At which pressure does the lattice parameter c of LaGa2BiO6 (P4/mmm) reach 7.65 Å, within 0.01 Å? We answer this with PET-OMat-S calculations in UPET. The available settings are 0, 3, 6, 9 and 12 GPa. No other settings can be run.

At 0 GPa, the first run gives 7.81 Å.

Because pressure usually shortens the lattice parameters, a result that is too high calls for a move toward 3 GPa. That run gives 7.76 Å.

A linear estimate from the last two runs points to about 9.6 GPa. We run the nearest setting, 9 GPa, and get 7.68 Å.

A straight line through the last two points gives about 11.2 GPa. The nearest available setting is 12 GPa. It yields 7.65 Å.

This is within the tolerance, so the search ends.